Screening crystals that contain hafnium for a wanted maximum atomic spin moment

This search covers 11 crystals that contain hafnium and looks for a maximum atomic spin moment of 2.326 μB within 0.080 μB, using PBEsol as implemented in SIESTA 5.4.2 for one candidate after another.

Before starting, it helps to have the density of states near the Fermi level of each candidate at hand. These values come from earlier calculations:

```
candidate              DOS within 0.2 eV of the Fermi level (states/eV per atom)
Hf3Co3SiGe2 (P-6)                                                            0.7
Hf2Ti2CrN5 (I4mm)                                                            0.4
Hf2CoPt3Si4 (P-4m2)                                                          0.6
CaHfFe4 (F-43m)                                                              0.8
HfCoSi (half-Heusler)                                                        1.6
HfVSiC (R3m)                                                                 0.7
HfVO4 (R-3m)                                                                 0.5
HfVO4 (Cmmm)                                                                 0.6
Sr2HfCrO6 (P4/mmm)                                                           0.4
ZrHfCo4Ni4 (Cmmm)                                                            1.0
HfCr2N3 (I4/mmm)                                                             0.4
```

To pick candidates we lean on earlier results for crystals that contain hafnium: those with a higher density of states near the Fermi level mostly have a smaller maximum atomic spin moment.

1. The first candidate is HfVO4 (Cmmm). Its maximum atomic spin moment comes out as 1.015 μB.
2. Too low. The next candidate is Hf2Ti2CrN5, with a lower density of states near the Fermi level of 0.4 states/eV per atom, and it gives 2.353 μB.

This is close enough to the target of 2.326 μB, and the search ends with this crystal after two runs.